Finding the biaxial strain in the (0001) plane that gives MoS2 (P6_3/mmc) its desired minimum direct gap

At which biaxial strain in the (0001) plane does the minimum direct gap of MoS2 (P6_3/mmc) reach 1.37 eV, within 0.02 eV? Calculations with rev-vdW-DF2 in VASP 6.6.1 are used to answer this question. Within this study, a crystal can be computed at -1.5, 0, +1.5 and +3 % only.

A first calculation at +1.5 % yields 1.51 eV. The value exceeds the target. Since one point alone gives no direction, a further run follows at +3 %, yielding 1.37 eV. That is close enough to the target of 1.37 eV, so the search stops after two runs.